Question: at which biaxial strain in the (0001) plane does the density of SiGe (wurtzite) reach 3.74 g/cm³, within 0.01 g/cm³? Calculations with PBEsol in VASP answer it. Runs are available only at 0, +1, +2 and +3 %.

At 0 %, the first run gives 3.94 g/cm³.
The value is too high, and stretching a crystal usually lowers its density. So +1 % comes next. It gives 3.88 g/cm³.
By a straight line through the last two results, the target lies near +3.3 %. So the next run is at +3 %. It gives 3.75 g/cm³.
That is close enough to 3.74 g/cm³. Search done after three runs.